At which share of Si replaced by Sn does the maximum zone-centre vibration frequency of Mg2Si (antifluorite) come to 280.92 cm⁻¹, within 3.00 cm⁻¹? This was determined from PET-OMAD-S calculations in UPET 0.3.1. The available settings are limited to 0, 25, 50, 75 and 100 %.

The first run, at 50 %, gives 293.35 cm⁻¹. Because the value lies above the target and the direction is unknown after one run, a run at 100 % followed. It gives 259.45 cm⁻¹.

A straight line through the last two runs reaches the target at about 68 %. The nearest available setting is 75 %, which gives 280.90 cm⁻¹. With this, the tolerance is satisfied and the search was stopped.